The question here is which of 9 crystals of space group C2/c that contain oxygen has an effective hole mass of 2.32 mₑ, within 0.07 mₑ. The effective hole mass is calculated with PBEsol in the unnamed code, one candidate at a time. For reference, these are the band gaps of the candidates, known from earlier calculations:

```
candidate  band gap (eV)
Ta2O5               3.16
VAg3O4              0.81
MgTeH2O5            2.46
NaMgGaO3            2.20
CaCdSi2O6           3.53
ThTi2O6             3.24
KAgGeO3             0.87
KAgSiO3             1.57
Ca2In2O5            1.07
```

Earlier results for crystals of space group C2/c that contain oxygen show that those with a larger band gap mostly have a larger effective hole mass, so I used that to guide the choice.

1. The first candidate was MgTeH2O5, with an effective hole mass of 2.68 mₑ.
2. Since the result is above the target, I moved to a smaller band gap and took NaMgGaO3 (2.20 eV), which gave 2.27 mₑ.

That matches the target of 2.32 mₑ within the tolerance, so this is the crystal I was looking for. It took two runs to find it.